This entry seeks a crystal with a volume per atom of 27.40 Å³, within 0.40 Å³, among 12 crystals that contain antimony. Each candidate is calculated in turn with PBE, using VASP.

The known mean atomic masses of the candidates are as follows.

```
candidate    structure  mean atomic mass (u)
SbS5              R-3m                 47.01
Sn2Sb             Pnnm                119.73
ScSb2P3         P4/mmm                 63.57
Sb2P3H           P-3m1                 56.24
Ge2Sb            F-43m                 89.01
SbTe2O3           P4mm                 70.83
SbSe2           P4/mmm                 93.23
InSbO2            Pma2                 67.14
Al4B3Sb          P-62m                 32.76
AuSb       zinc blende                159.37
PbSb3       Cu3Au type                143.12
PbSb3         P6_3/mmc                143.12
```

In earlier results for crystals that contain antimony, those with a higher mean atomic mass have mostly shown a larger volume per atom. The search makes use of this.

The first calculation, for Al4B3Sb, yields 22.66 Å³. The result falls short of the target. The next candidate is therefore SbTe2O3, whose mean atomic mass is higher at 70.83 u, and it yields 18.85 Å³. Against expectation, the result for SbTe2O3 is further off, and the mean atomic mass alone cannot be relied upon. With the result below the target, PbSb3 (Cu3Au type) follows, having a mean atomic mass of 143.12 u, which is higher. Its result is 29.00 Å³. With the result above the target, Sn2Sb follows, having a mean atomic mass of 119.73 u, which is lower. Its result is 32.97 Å³. With Sn2Sb, the search moves away from the target despite the rule of thumb, indicating that more than the mean atomic mass matters. With the result above the target, Ge2Sb follows, having a mean atomic mass of 89.01 u, which is lower. Its result is 25.39 Å³. Linear estimation from the last two results points to a mean atomic mass near 97.16 u. SbSe2, whose mean atomic mass is 93.23 u, is the closest left, and it gives 27.31 Å³. This crystal meets the target within the tolerance and is the one sought, found after six runs.